**Tuning the lattice parameter c of BaYFeCuO5 (P4mm) by share of O replaced by N**

This exercise finds the share of O replaced by N giving BaYFeCuO5 (P4mm) a lattice parameter c of 7.33 Å, within 0.01 Å. All runs are PBEsol calculations in Quantum ESPRESSO. Only the settings 0, 5, 10 and 20 % are available for runs.

Starting at 0 % gives 7.54 Å. The first result, taken at an end of the range, was too high. This leaves only one direction open. Running with 10 % gives 7.40 Å. The last step went the right way but not far enough. The next run, at 20 %, gives 7.33 Å. The result lies within the tolerance, and the target of 7.33 Å is met after three runs.